We look for the pressure at which the mean nearest-neighbour distance of InSiPb (P6_3/mmc) reaches 3.018 Å within 0.001 Å, and answer this with SCAN calculations in VASP. The available settings are 0, 0.5, 1 and 1.5 GPa, and no others.

We start at 1.5 GPa and obtain 3.010 Å. So far the result is too low, and pressure usually brings the atoms closer together. The search therefore continues with 0.5 GPa and obtains 3.028 Å. A straight line through the last two runs reaches the target at about 1.06 GPa. The nearest available setting is 1 GPa, and it gives 3.018 Å. The run at 1 GPa gives 3.018 Å, which meets the target of 3.018 Å. The search takes three runs.